## Which biaxial strain in the (11-20) plane gives the wanted mean nearest-neighbour distance for B2CS (R3m)

Target: a mean nearest-neighbour distance of 1.696 Å for B2CS (R3m), within 0.002 Å. The setting to vary is the biaxial strain in the (11-20) plane. All runs use PET-MAD-S 1.6 in UPET 0.3.1. Only -2.4, -1.2, 0, +1.2 and +2.4 % can be used. Other settings are not available for runs.

A first calculation at 0 % gives 1.692 Å. So far the result is too low. Since stretching a crystal usually moves its atoms apart, the search moves to +1.2 %. That run gives 1.697 Å.

That is close enough to 1.696 Å. No further runs are needed. Interpolation between the runs puts exactly 1.696 Å at about +0.96 %.